## Finding the pressure that gives ZrSiO4 (I4_1/amd) a target lattice parameter c

Goal: a lattice parameter c of 5.93 Å for ZrSiO4 (I4_1/amd), within 0.01 Å, by varying the pressure. All runs use rigid-ion Morse in LAMMPS 22 Jul 2025. The available settings are 0, 5, 10 and 20 GPa. Runs at other settings are not possible.

The search starts at 0 GPa with a result of 6.08 Å. So far the value is too high. Given that pressure usually shortens the lattice parameters, 5 GPa is run next and produces 6.04 Å.

Drawing a straight line through the last two runs puts the target at about 18.8 GPa. The run at 20 GPa, nearest to it, gives 5.93 Å. The result lies within the tolerance of the target, and the search stops after three runs.

The table below lists all runs described above, in the order in which they were made.

| pressure (GPa) | c (Å) |
|---|---|
| 0 | 6.08 |
| 5 | 6.04 |
| 20 | 5.93 |